The question addressed here is which of 12 crystals that contain gallium has a band gap of 1.59 eV, within 0.10 eV. The band gap is calculated with r2SCAN in GPAW, one candidate at a time. Prior to these calculations, all structures were relaxed with PBEsol.

The table below lists the candidates together with their mean atomic masses, which are already known.

| candidate | mean atomic mass (u) |
|---|---|
| TaGaNi2 (Heusler) | 92.01 |
| Al5GaSb6 (P3m1) | 77.93 |
| GaInN2 (P3m1) | 53.14 |
| TaMnGa2 (Cmmm) | 93.83 |
| GaSb (NiAs type) | 95.74 |
| AlGa2SbN4 (P-4m2) | 43.03 |
| ScGaN2 (R3m) | 35.67 |
| Ga2AsP (Pmn2_1) | 61.34 |
| ScAlGaN3 (P3m1) | 30.61 |
| Ga2InAs2P (P3m1) | 72.51 |
| Sc2GaN3 (I4/mmm) | 33.61 |
| Li3AlGaInO6 (Cm) | 27.36 |

Earlier results for crystals that contain gallium show that those with a higher mean atomic mass mostly have a smaller band gap. This guides the choice of candidates.

The search begins with TaGaNi2, which gives 0.00 eV. As the value falls short of the target, the next candidate is chosen with a lower mean atomic mass. This is Ga2AsP (61.34 u), which yields 1.63 eV. The result matches the target of 1.59 eV, so this is the crystal that was looked for.